Target mean nearest-neighbour distance within crystals of space group Imma

Candidates are calculated one after another until one has a mean nearest-neighbour distance of 2.000 Å, within 0.030 Å. The pool holds 10 crystals of space group Imma. The method is PBEsol in VASP. For each candidate, the mean atomic mass is known in advance:

```
candidate   mean atomic mass (u)
CdPbTe2                    143.7
SnSO                        55.6
CdTiO3                      41.7
TiIn                        81.3
Al4CoNi2Rh                  48.4
CsNbWO6                     56.2
CoNi                        58.8
AlCuMo                      62.2
V2AlO4                      27.6
VMoN                        53.6
```

Earlier results for crystals of space group Imma show a trend. Those with a higher mean atomic mass mostly have a larger mean nearest-neighbour distance. This guides the choice of candidate. The first candidate is TiIn. Its mean nearest-neighbour distance comes out as 2.828 Å. The target is lower. Hence V2AlO4 is tried, whose mean atomic mass is lower at 27.6 u. Its value is 1.939 Å. The linear estimate from the last two results is a mean atomic mass of roughly 31.3 u. CdTiO3, with 41.7 u, is the closest of those left, and its result is 2.004 Å. The crystal matches the target within the tolerance. No further candidates are needed.